For ZrTi3O8 (P-4m2), the biaxial strain in the (110) plane is varied until the volume per atom is within 0.02 Å³ of 11.84 Å³. All runs use rev-vdW-DF2 in CP2K. Runs exist for -3.6, -2.4, -1.2 and 0 % only. Other settings are not covered.

At 0 %, the first calculation yields 12.24 Å³. Value so far: too high. Physically, stretching a crystal usually gives it more volume. The search therefore moves to −1.2 %, with the result 12.11 Å³.

A linear estimate based on the last two runs gives −3.7 %. The closest available setting is −3.6 %. It yields 11.84 Å³. This value meets the target within the tolerance, and the search is finished after three runs.